There are 14 crystals that contain indium to choose from. We want one whose minimum direct gap is 0.6 eV, within 0.1 eV, and we calculate one candidate at a time with HSE06 in VASP. A different method, r2SCAN, was used to relax the structures first. We start from what is known. The following table lists the mean atomic mass of each candidate.

```
candidate   structure  mean atomic mass (u)
InB2PN2          P3m1                  32.6
Al2In2BiP3       Amm2                  73.2
Y3ScIn2N6        Pmmm                  52.1
ScGa2InO6       P-3m1                  39.5
In4SbAsP2       I-42m                  89.7
In4GeO8          C2/m                  50.8
Ga3In2P5          R3m                  59.4
AlIn7Sb2P6         Pm                  78.8
GaIn3Te2S2       F222                  91.7
GaInCdTe4        P222                 115.3
AlIn5N6            R3                  57.1
AlInCu2O4       P-3m1                  41.6
AlGaIn2O6       P-6m2                  42.2
AlGa2InAs4       Amm2                  72.6
```

Earlier results for crystals that contain indium show that those with a higher mean atomic mass mostly have a smaller minimum direct gap. We use this to guide the choice. We start the search with Ga3In2P5 and obtain 1.7 eV. Too high. To bring the value down, we move to a higher mean atomic mass. The next candidate is AlIn7Sb2P6 with 78.8 u, and it gives 0.4 eV. From the last two points, a straight line gives a mean atomic mass of about 75.8 u for the target. We pick Al2In2BiP3, whose mean atomic mass of 73.2 u is nearest, and obtain 0.7 eV. This is within the tolerance of the target, so this crystal is the one we were looking for.